At which pressure does the Fermi velocity of NiPtSi (half-Heusler) come to 6.755 ×10⁵ m/s, within 0.020 ×10⁵ m/s? We answer this with WC calculations in Elk. The crystal structures had been relaxed with PBEsol before these calculations. Calculations are available only at 0, 2.5, 5 and 10 GPa.

Starting at 5 GPa, we obtain 6.927 ×10⁵ m/s. The result lies above the target. To establish the direction, a second run at 10 GPa is needed, and it gives 7.087 ×10⁵ m/s. The linear estimate from the last two runs places the target near -0.4 GPa. We run at 0 GPa, the closest available setting, and obtain 6.748 ×10⁵ m/s. With this, the search for 6.755 ×10⁵ m/s is complete after three runs.